**Which biaxial strain in the (001) plane gives GeSnO4 (P2_1/c) the right band gap**

Here we're looking for the biaxial strain in the (001) plane that gives GeSnO4 (P2_1/c) a band gap of 0.62 eV, within 0.01 eV. The calculations are done with PBE in VASP. The runs are limited to 0, +1, +2 and +3 %, with nothing in between.

At 0 %, the result is 0.73 eV.

Here the first run already used the outermost setting and landed too high. With only one side left to try, we take +2 %, and the result is 0.60 eV.

Somewhere between 0 % and +2 % is where we want to be. At +1 %, which lies in that range, we get 0.66 eV.

No available setting hits the target. The results for +1 % and +2 %, which are next to each other, lie on either side of 0.62 eV, but both fall outside the tolerance. The closest is +2 %, with 0.60 eV. Linear interpolation between them gives about +1.7 %.